Finding the biaxial strain in the (001) plane that gives SiGe2CN4O2 (P1) a target minimum direct gap

This search looks for the biaxial strain in the (001) plane that brings the minimum direct gap of SiGe2CN4O2 (P1) to 4.085 eV within 0.020 eV, using CP2K with PBE. The geometries going into these calculations come from a prior relaxation with PBEsol. The set of settings that can be run is fixed to -3, -2, -1 and 0 %.

The first run, at 0 %, gives 3.942 eV. With the first run at the end of the range already too low, every remaining candidate lies on one side. The workflow picks -1 % and obtains 4.051 eV. Still short of the target after a step in the right direction. At -2 %, further along, the value is 4.141 eV. Between -2 % and -1 %, two adjacent settings, the result crosses 4.085 eV, but neither lands within the tolerance. The nearest result is 4.051 eV, from -1 %. Interpolating linearly between them gives an estimate of about -1.4 %.